At which biaxial strain in the (0001) plane does the density of MoTeS (P3m1) reach 6.831 g/cm³, within 0.010 g/cm³? Calculations with PBE+D3(BJ) in VASP should answer this. Only a fixed set of settings can be run here: 0, +0.8, +1.6 and +2.4 %.

The first run, at +2.4 %, gives 6.663 g/cm³. The value so far is too low. Since stretching a crystal usually lowers its density, the next setting to try is +1.6 %. It gives 6.745 g/cm³.

A linear estimate from the last two points puts the target near +0.76 %. We run the closest available setting, +0.8 %, and get 6.828 g/cm³. With 6.828 g/cm³ at +0.8 %, the target is met after three runs.

For reference, the full set of runs in the order they were done:

| strain (%) | density (g/cm³) |
|---|---|
| 2.4 | 6.663 |
| 1.6 | 6.745 |
| 0.8 | 6.828 |